The aim is to find the biaxial strain in the (001) plane at which TlAg3Se2 (C2/m) has a band gap of 0.809 eV, to within 0.007 eV. Calculations were carried out with LAK in VASP 6.6.1. The geometries were taken from an earlier relaxation performed with r2SCAN. The available settings are limited to -2.4, -1.6, -0.8 and 0 %.

A first calculation at −0.8 % gives a value of 0.858 eV. The value is too high. To establish which way to move, a further run is made at 0 %, with the result 0.909 eV. From a linear estimate based on the last two runs, about −1.57 % is expected to give the target. The calculation is therefore run at −1.6 % and returns 0.814 eV. This value meets the target within the tolerance, and the search is therefore complete.